The task is to find the biaxial strain in the (001) plane at which SiGe5N8 (I-4) has a band gap of 2.156 eV, allowing a deviation of 0.040 eV. To do so, we perform calculations with PBE in VASP. The calculations can be carried out only at the following settings: -3, -1.5, 0, +1.5 and +3 %.

We begin at 0 % and obtain 1.987 eV.

We are below the target, and from one result we cannot yet tell the direction. We therefore calculate at +1.5 % as well, with the result 1.784 eV.

A linear estimate from the last two runs places the target near -1.2 %. The closest setting we can use is -1.5 %, and there the result is 2.153 eV.

This is within the tolerance of the target, so the search ends here after three runs.